## Selecting from crystals of space group P-6m2 by shear modulus

This search asks which of 9 crystals of space group P-6m2 reaches a shear modulus of 34 GPa, within 2 GPa. The shear modulus is computed for a single candidate at each step, with SevenNet-l3i5 in SevenNet. Here is the mean nearest-neighbour distance of each candidate, as found in earlier calculations.

| candidate | mean nearest-neighbour distance (Å) |
|---|---|
| Co5CuRu | 2.49 |
| Sr2Cd5Ni5 | 2.69 |
| Sc2ZnPbO6 | 2.06 |
| Al2Co3Ru3 | 2.59 |
| Mg14AgSb | 3.11 |
| CdAuSn2 | 2.88 |
| NbAlWC | 2.32 |
| TaMnFe4 | 2.46 |
| Sr2Cd5Ag5 | 2.98 |

Earlier results give us a hint for crystals of space group P-6m2. Those whose mean nearest-neighbour distance is larger mostly have a shear modulus that is lower, so we pick candidates with that in mind.

We start with Mg14AgSb, whose shear modulus comes out as 9 GPa.

With the result below the target, the next choice is CdAuSn2, which has a smaller mean nearest-neighbour distance of 2.88 Å. Its result is 7 GPa.

The result for CdAuSn2 moved away from the target, against the rule of thumb, so the mean nearest-neighbour distance is not all that counts. The search goes on. We need to go up, so we try a smaller mean nearest-neighbour distance: Al2Co3Ru3 at 2.59 Å, which gives 34 GPa.

With this result within the tolerance, we have found our crystal after three runs in total.